Here the biaxial strain in the (10-10) plane serves as the setting to be tuned. The goal is a mean nearest-neighbour distance of 2.1697 Å for Ta4Ru2C3N3 (P-62m), within 0.0030 Å, as calculated with PET-OMAD-S in UPET 0.3.1. The search is restricted to -3, -1.5, 0, +1.5 and +3 %, since runs are possible at these settings alone.

The search begins at 0 %, which gives 2.1918 Å. It is known that stretching a crystal usually moves its atoms apart. With the current value too high, this fixes the side on which the next setting lies. The run at -3 % gave 2.1437 Å. A linear estimate from the last two results points to about -1.4 %. The run at -1.5 %, the closest available setting, gives 2.1679 Å. The target was 2.1697 Å, and this result lies within the tolerance. The search therefore ends.